Which of 8 crystals that contain caesium has a volume per atom of 38.94 Å³, within 0.90 Å³? We calculate the volume per atom one candidate at a time with PBE+D3(BJ) in CP2K 2026.2. Below, we list the mean atomic mass of each candidate, available before the search.

<table>
<tr><th>candidate</th><th>mean atomic mass (u)</th></tr>
<tr><td>CsRbSn2I6 (P4/mmm)</td><td>122</td></tr>
<tr><td>CsCuF2 (R-3m)</td><td>59</td></tr>
<tr><td>Cs2CdPbBr6 (Fm-3m)</td><td>106</td></tr>
<tr><td>Cs2GeF6 (Fm-3m)</td><td>50</td></tr>
<tr><td>CsAs4F13 (I-4)</td><td>38</td></tr>
<tr><td>CsCl (CsCl type)</td><td>84</td></tr>
<tr><td>Cs3GaCl6 (Fm-3m)</td><td>68</td></tr>
<tr><td>CsLaNF (R3m)</td><td>76</td></tr>
</table>

For crystals that contain caesium, earlier results show that the volume per atom mostly rises with the mean atomic mass, with a higher mean atomic mass giving a larger volume per atom. This steers the search.

For CsCuF2, the first candidate, we get 17.73 Å³.

The result is too low, so we move to a crystal with a higher mean atomic mass: Cs2CdPbBr6, with 106 u. It gives 37.85 Å³.

We are below the target and move to a higher mean atomic mass: CsRbSn2I6, at 122 u, yields 48.35 Å³.

After three runs, the search stops here. The results point to a mean atomic mass between 106 u and 122 u for the wanted crystal, yet no untried candidate lies in that interval. The nearest value comes from Cs2CdPbBr6, with 37.85 Å³.